Choosing the pressure for a target lattice parameter c in CdS (wurtzite)

This section looks for the pressure that brings the lattice parameter c of CdS (wurtzite) to 6.6747 Å within 0.0090 Å. Each run is a PBEsol calculation in VASP 6.6.1. Runs can only be done at the following settings: 0, 1.5, 3, 4.5 and 6 GPa.

Starting at 4.5 GPa, we obtain 6.5873 Å. A value that is too low has to be corrected, and because pressure usually shortens the lattice parameters, the correction means going to 3 GPa. That run gives 6.6272 Å. A linear estimate from the last two runs points to about 1.2 GPa. We take 1.5 GPa, the closest available setting, and get 6.6714 Å. That is close enough to 6.6747 Å, and the search ends after three runs.